### The density of states near the Fermi level of NbSiAs (P4/nmm) as a function of the thickness of a film with (100) faces

The question here is which thickness of a film with (100) faces brings the density of states near the Fermi level of NbSiAs (P4/nmm) to 0.580 states/eV per atom within 0.020 states/eV per atom, and we address it with PBE in GPAW. Only the settings 5.3, 7, 8.8 and 10.5 Å were available for the calculations, and any answer must be drawn from them.

At 10.5 Å, the initial run gives 0.411 states/eV per atom. With the first run at a limit of the range and its value too low, the search could move in one direction only. It turned next to 7 Å, and the result was 0.579 states/eV per atom. This meets the target of 0.580 states/eV per atom within the tolerance, and the search stops.